# NiPd2PtGe4 (Pm): volume per atom as controlled by biaxial strain in the (001) plane

The question addressed here is what biaxial strain in the (001) plane gives NiPd2PtGe4 (Pm) a volume per atom of 15.922 Å³, to within 0.010 Å³. Each step is a calculation with PET-OMat-S, carried out in UPET. The available settings are limited to -0.5, 0, +0.5 and +1 %.

The search begins at +1 %, which yields 16.117 Å³. The value so far is too high. Since stretching a crystal usually gives it more volume, the next run used +0.5 %, which gave 16.052 Å³. A straight line through the last two runs reaches the target at about -0.50 %. The nearest available setting is -0.5 %, which gives 15.924 Å³. The value is accepted, being within the tolerance, and the search ends.